**Adjustment of strain along [0001] under uniaxial stress to set the maximum zone-centre phonon frequency without LO shift of NaYF4 (R-3m)**

Target: a maximum zone-centre phonon frequency without LO shift of 433.40 cm⁻¹ for NaYF4 (R-3m), to within 0.40 cm⁻¹. Variable: strain along [0001] under uniaxial stress. Calculations: PBE, GPAW 26.7.0. Calculations are available only at 0, +0.5, +1 and +1.5 %.

The first run, at 0 %, gives 438.97 cm⁻¹. Run 1 was placed at a boundary setting and returned a value above the target. All remaining candidates lie on one side of it. The next run, at +1 %, returned 433.42 cm⁻¹. This meets the target within the tolerance. No further runs were made.